Out of 10 crystals that contain sulfur, I looked for one with a longitudinal speed of sound of 7.78 km/s, within 0.05 km/s. Each candidate was calculated in turn using PET-OMat-S in UPET 0.3.1.

The mean atomic mass of each candidate is already known and is listed in the table below.

| candidate | structure | mean atomic mass (u) |
|---|---|---|
| CuSbS2 | R-3m | 62.36 |
| NaNbSO2 | P4/mmm | 35.99 |
| Ag2GePbS4 | C2/m | 77.98 |
| Ni4GeS8 | F-43m | 43.38 |
| K2BiSbS4 | C2/m | 67.15 |
| Ni2SeS | P-3m1 | 57.10 |
| TiZnCu2Se2S2 | Aem2 | 57.80 |
| MgCd4SeS4 | R3m | 68.12 |
| Sr3Nb2S7 | C2/m | 56.09 |
| Mg2Cd2TeSeS2 | Amm2 | 68.02 |

Among crystals that contain sulfur, previous results show that the longitudinal speed of sound is mostly lower where the mean atomic mass is higher, so the choice was guided by the mean atomic mass.

The search started with K2BiSbS4, giving a longitudinal speed of sound of 4.11 km/s. The value is below the target, so the next candidate has a lower mean atomic mass. This is NaNbSO2 (35.99 u), which gives 7.80 km/s. This lies close enough to the target of 7.78 km/s, so the search ended with this crystal after two runs.